### Finding a wanted lattice parameter a among crystals of space group P-4m2 that contain nitrogen

This search asks which of 10 crystals of space group P-4m2 that contain nitrogen has a lattice parameter a of 4.1276 Å to within 0.0400 Å. Candidates are calculated one by one with AM05, using VASP 6.6.1. For guidance, the table below gives the known mean atomic mass of each candidate.

| candidate | mean atomic mass (u) |
|---|---|
| CsYCdN2 | 72.45 |
| GaAlN2 | 31.18 |
| Ga3BP2N2 | 38.74 |
| AlBN2 | 16.45 |
| Al3BP2N2 | 22.71 |
| In3BP2N2 | 55.65 |
| KYCdN2 | 53.69 |
| RbYCdN2 | 62.96 |
| ScAlN2 | 24.99 |
| NaYCdN2 | 50.46 |

Earlier results for crystals of space group P-4m2 that contain nitrogen show that those with a higher mean atomic mass mostly have a larger lattice parameter a. This guides the choice of candidates.

The search begins with GaAlN2. Its calculated lattice parameter a is 3.1408 Å.

Too low, so we pick a higher mean atomic mass. For CsYCdN2, with 72.45 u, we get 4.1807 Å.

The result is above the target. Next is RbYCdN2, with a lower mean atomic mass of 62.96 u, which gives 4.1685 Å.

Too high, so we pick a lower mean atomic mass. For KYCdN2, with 53.69 u, we get 4.1560 Å.

This is the crystal we were after, which ends the search after four runs.